Using r2SCAN as run in VASP, calculations are performed for AlGa3SbAs3 (Cm) at several values of the strain along [001] under uniaxial stress until its mean nearest-neighbour distance lies within 0.0006 Å of 2.4708 Å. For this question, the available settings are -1.6, -0.8, 0, +0.8 and +1.6 %. Runs at any setting in between cannot be made.

The initial run is made at 0 % and gives 2.4748 Å.
So far the value is too high. Since stretching a crystal usually moves its atoms apart, the next setting should lie on the side that corrects this, and -0.8 % was chosen. It gave 2.4711 Å.
With this result the target of 2.4708 Å is met within the tolerance, and the search ends.